For W3MoS8 (Imm2), the question is which biaxial strain in the (010) plane gives a band gap of 0.709 eV within 0.004 eV. Each run is an LDA calculation in SIESTA. Calculations are available only at -3, -2, -1 and 0 %.

A first calculation at 0 % yields 0.700 eV. Because the first run, at the end of the range, gave too low a value, all remaining candidates lie on one side. The next is −1 %, with a result of 0.722 eV. The target of 0.709 eV lies between the results for −1 % and 0 %, which are neighbouring settings, but neither result is within the tolerance. The closest is 0 %, with 0.700 eV. A straight line between the two results reaches the target at about −0.4 %.